### Search over strain along [111] under uniaxial stress for a target transverse strain in Ge (diamond)

Search log for Ge (diamond): which strain along [111] under uniaxial stress gives a transverse strain of −0.30 %, with a tolerance of 0.04 %? Each point is a PBE calculation in VASP 6.6.1. Of all possible settings, only -2.4, -1.2, +1.2 and +2.4 % can be used in a run.

Run 1, at +1.2 %, comes out at −0.18 %.

Current result is too high, and a crystal that is stretched in one direction usually shrinks across it. That points to +2.4 %, which comes out at −0.33 %.

That is within tolerance, so the search stops here.